Question for this entry: at which biaxial strain in the (010) plane does the band gap of ZrSi5N8 (Pm) come to 1.480 eV (within 0.020 eV)? I answer it with GFN1-xTB runs in tblite 0.8.0. For this, I am restricted to runs at -1.5, 0, +1.5 and +3 %.

At 0 % the result is 1.580 eV. That is too high, and one run does not tell me which way to go, so I made a second run at +1.5 %. It gives 1.514 eV. The last step went the right way but not far enough, so I went further, to +3 %. It gives 1.433 eV. No setting hits the target. +1.5 % and +3 % are neighbours, and 1.480 eV lies between their results, but neither is within tolerance. The closest is +1.5 % with 1.514 eV. A straight line between the two reaches 1.480 eV at about +2.1 %.

For the record, these are all the runs in the order they were made.

| strain (%) | band gap (eV) |
|---|---|
| 0 | 1.580 |
| 1.5 | 1.514 |
| 3 | 1.433 |